We search 13 indium-doped crystals for a change in volume per atom of 4.00 %, within 0.20 %, calculating one candidate at a time with PBEsol in VASP. The table below collects the distance to the site's neighbours of each candidate, as earlier calculations give it.

```
candidate	crystal structure	defect	mean distance to neighbours (Å)
MgCdO2	P-4m2	In-doped, cell of 32 atoms	2.0927
Nb6BiSb	Pm-3	In-doped, cell of 32 atoms	2.9519
MgSc2S4	spinel	In-doped, cell of 28 atoms	2.6141
Mg3Zn3Se5O	R3	In-doped, cell of 24 atoms	2.3480
YZnGaO4	R3m	In-doped, cell of 28 atoms	2.1353
Ti2CuS4	spinel	In-doped, cell of 28 atoms	2.4147
ZnAg2SnTe4	I-4	In-doped, cell of 32 atoms	2.7957
Ba2ZrNbO6	P4/mmm	In-doped, cell of 40 atoms	2.9845
CuCrO2	C2/m	In-doped, cell of 32 atoms	2.1431
Ga3AgAs2Se2	P-4m2	In-doped, cell of 32 atoms	2.5990
NiPdTe2Se2	P2/m	In-doped, cell of 24 atoms	2.8222
Ga2AsP	P3m1	In-doped, cell of 36 atoms	2.5714
ScAlO3	R3c	In-doped, cell of 40 atoms	2.1259
```

We lean on a trend from earlier results. In indium-doped crystals, the ones with a larger distance to the site's neighbours mostly show a smaller change in volume per atom, and that tells us where to look.

The first candidate is In-doped Ga2AsP, which gives 1.28 %. That lands too low. We choose In-doped ScAlO3, which has a smaller distance to the site's neighbours of 2.1259 Å, and get 3.91 %. This crystal fits 4.00 %, and the search ends here after two runs.